The mean nearest-neighbour distance of IrO2 (rutile) as a function of pressure

For IrO2 (rutile), the task is to locate the pressure that gives a mean nearest-neighbour distance of 1.9452 Å, with a tolerance of 0.0007 Å. The runs are done with PET-OMAD-S in UPET. The calculations can only be run at the following settings: 0, 1.5, 3 and 6 GPa.

A first calculation at 0 GPa yields 1.9526 Å. Our current result is too high. We know from physics that pressure usually brings the atoms closer together. This points to 1.5 GPa as the next setting, and the calculation gives 1.9487 Å. A linear estimate based on the last two runs places the target at roughly 2.8 GPa. At 3 GPa, the closest setting we can use, the result is 1.9449 Å. The result therefore meets the target of 1.9452 Å within the tolerance, and we end the search.

Each run mentioned above appears in the table that follows, in the sequence in which it was carried out.

| pressure (GPa) | mean nearest-neighbour distance (Å) |
|---|---|
| 0 | 1.9526 |
| 1.5 | 1.9487 |
| 3 | 1.9449 |